This section searches 9 films with (0001) faces for one with a maximum atomic spin moment of 1.817 μB. A deviation of 0.070 μB is allowed. Each candidate is calculated separately with PBE in FLEUR. A relaxation with PBEsol was done first. The calculations here use the resulting structures.

For each candidate, the density of states near the Fermi level is already known from earlier work. The table shows these values.

```
candidate     crystal structure                     film  DOS within 0.2 eV of the Fermi level (states/eV per atom)
Co3Ni2(0001)                  –  10 Å, Ni at the surface                                                       1.18
Fe3Ru2(0001)                  –  10 Å, Ru at the surface                                                       1.24
Ni(0001)                    hcp                   14.1 Å                                                       1.96
NiPt2(0001)                   –  13 Å, Pt at the surface                                                       1.38
Mn3Sn(0001)                   –   8 Å, Mn at the surface                                                       1.06
Co(0001)                      –   8 Å, Co at the surface                                                       0.77
Fe3Sn(0001)            P6_3/mmc                    8.5 Å                                                       0.71
Co3Pd2(0001)                  –  10 Å, Pd at the surface                                                       1.06
NiPtRh(0001)                  –  13 Å, Rh at the surface                                                       1.30
```

Among films with (0001) faces, a higher density of states near the Fermi level mostly goes with a smaller maximum atomic spin moment. This is known from earlier results. It helps us choose the next candidate.

The first crystal to be calculated is Fe3Ru2(0001). It gives 0.000 μB. This is too low. The next choice is Fe3Sn(0001), which has a lower density of states near the Fermi level of 0.71 states/eV per atom. Its result is 2.406 μB. A linear estimate from the last two results gives a density of states near the Fermi level of about 0.84 states/eV per atom. The closest remaining candidate is Co(0001), at 0.77 states/eV per atom. Its result is 1.774 μB. The target of 1.817 μB is met within the tolerance. The search over crystals took three runs.